This search looks among 13 crystals that contain strontium for one whose elastic constant C11 equals 321 GPa, within 4 GPa. Candidates are calculated one after the other with PBEsol in Quantum ESPRESSO.

For each candidate, the volume per atom is already known from previous calculations and is listed below.

| candidate | structure | volume per atom (Å³) |
|---|---|---|
| SrBr2 | fluorite | 32.457 |
| SrCa2Se3 | P-3m1 | 26.706 |
| SrMnO3 | cubic perovskite | 10.862 |
| BaSrCl4 | P4/mmm | 29.573 |
| RbSr2AsI2 | P-6m2 | 38.044 |
| Sr3SbCl3 | Pm-3m | 34.193 |
| SrSi2 | P4_332 | 22.733 |
| SrCa2AsN | P4/mmm | 22.440 |
| SrCa2Sb2 | P-3m1 | 35.036 |
| SrZnPF | P4/nmm | 17.612 |
| NaSrP | P4/nmm | 32.060 |
| Sr3PbO | Pm-3m | 26.802 |
| SrMgF4 | R-3m | 12.947 |

Previous results for crystals that contain strontium point to a common trend, in which candidates with a larger volume per atom mostly have a lower elastic constant C11. This trend is used to pick the next candidate.

For the first candidate, SrCa2Se3, the calculation gives 90 GPa. Since the value is too low, a candidate with a smaller volume per atom is chosen next. This is SrMnO3, whose volume per atom is 10.862 Å³, and its result is 323 GPa. This value matches 321 GPa within the tolerance, so this crystal is the one that was looked for.